We sought the crystal among 10 crystals that contain ruthenium whose density is 10.670 g/cm³, within 0.200 g/cm³. The density was calculated for one candidate at a time with PBEsol in Quantum ESPRESSO. For all candidates, the mean atomic mass is known in advance, as listed below.

| candidate | structure | mean atomic mass (u) |
|---|---|---|
| V2IrRuO6 | R3 | 49.12 |
| Ir3Ru7 | P3m1 | 128.42 |
| ZnRu2Ge | P4/mmm | 85.04 |
| CoNiRu | C2/m | 72.90 |
| Al3NiPtRu | P4mm | 72.63 |
| TaNbRu2 | Heusler | 119.00 |
| Co2RuSi | Heusler | 61.76 |
| Co4Rh3Ru5 | C2 | 87.48 |
| NiRu2 | fluorite | 86.94 |
| Sr2TiRuO6 | P4/mmm | 42.02 |

Earlier results for crystals that contain ruthenium show that those with a higher mean atomic mass mostly have a higher density. This trend guides the choice of candidates.

V2IrRuO6 was calculated first and gave a density of 8.146 g/cm³.

Since the value was below the target, we chose a crystal with a higher mean atomic mass. The choice was CoNiRu, at 72.90 u, which gave 10.547 g/cm³.

It is therefore the crystal that was looked for. The search required two runs.